This memo describes a search for the share of Hg replaced by Mg at which HgTe (zinc blende) has a band gap of 0.79 eV, within 0.10 eV. Each run is a calculation with WC in SIESTA. The available settings are limited to 0, 50, 75 and 100 %, and no runs are possible between or beyond them.

The first run, at 100 %, gives 2.43 eV. The starting setting sat at the edge of what is available, and the value it produced is too high. That leaves only settings on one side. Running 75 % next gives 1.37 eV.

From the last two runs, a linear estimate places the target near 61 %. The run at 50 %, the nearest available setting, gives 0.75 eV. This is within the tolerance, so the search ends here after three runs.

The table below lists every run described above, in the order in which they were carried out.

```
share replaced (%)  band gap (eV)
100                          2.43
75                           1.37
50                           0.75
```